## Tuning the volume per atom of InP (zinc blende) by biaxial strain in the plane normal to [111]

At which biaxial strain in the plane normal to [111] does the volume per atom of InP (zinc blende) come to 25.19 Å³, within 0.05 Å³? The question is addressed by calculations with r2SCAN, carried out in the unnamed plane-wave code. Because the runs were restricted to -2.5, -2.08, -1.67, -1.25, -0.83, -0.42 and 0 %, intermediate settings are not considered here.

Starting at 0 %, the calculation returns 25.76 Å³.

Given that stretching a crystal usually gives it more volume, and that the present value is too high, the setting -1.25 % follows. Its result is 25.31 Å³.

The last two runs, joined by a straight line, point to roughly -1.58 %. Since -1.67 % is the nearest setting available, it is calculated next and gives 25.16 Å³.

With this value inside the tolerance, no further runs are needed.